Target: a density of 6.1 g/cm³ for InB2SbN2 (Cm), within 0.1 g/cm³, reached by adjusting the pressure. Method: PBEsol, in VASP 6.6.1. The possible settings for a run are limited to 0, 3, 6 and 9 GPa, so the answer has to be found among these values.

The first run, at 0 GPa, gives 5.0 g/cm³.

Because pressure raises the density, a result that is too low tells us which side to search next. The protocol takes 3 GPa and obtains 5.5 g/cm³.

A straight line through the last two runs reaches the target at about 6.6 GPa. The nearest available setting is 6 GPa, which gives 5.8 g/cm³.

From the last two results a linear estimate of 9.0 GPa follows. The nearest available setting to this is 9 GPa, which gives 6.0 g/cm³.

The deviation from the target is now within the tolerance. The search therefore ends after four runs.